An electron affinity of 4.720 eV, to within 0.050 eV, is the aim of a search among 12 sheets that contain sulfur. Candidates are calculated one at a time with PBEsol+D3(BJ) in GPAW 26.7.0. The geometries were taken from an earlier relaxation with PBE+D3(BJ). Earlier calculations give the following values of the band gap for the candidates.

| candidate | form | band gap (eV) |
|---|---|---|
| Sb4Se3S3 | 2 layers | 0.3 |
| InS | turned 180°, S over a hollow | 1.2 |
| BiSbS3 | single layer | 0.7 |
| Sb2S3 | single layer | 1.3 |
| Ga2SeS | 2 layers | 1.7 |
| ZnPS3 | 2 layers | 2.1 |
| Bi2Sb2Te3S3 | 2 layers | 0.5 |
| SnSeS | single layer | 0.9 |
| CaBiS2F | single layer | 0.7 |
| GaIn3Se3S | single layer | 1.6 |
| As2S3 | single layer | 2.2 |
| Bi2Se2S | parallel, Se over Se | 0.7 |

Earlier results for sheets that contain sulfur show that a larger band gap mostly goes with a smaller electron affinity. This is used to guide the choice. An electron affinity of 5.131 eV is obtained for the first candidate, SnSeS. This is too high, so a crystal with a larger band gap is taken next: Sb2S3, with 1.3 eV. It gives 4.714 eV. The target is met by this crystal, so no further candidates are examined.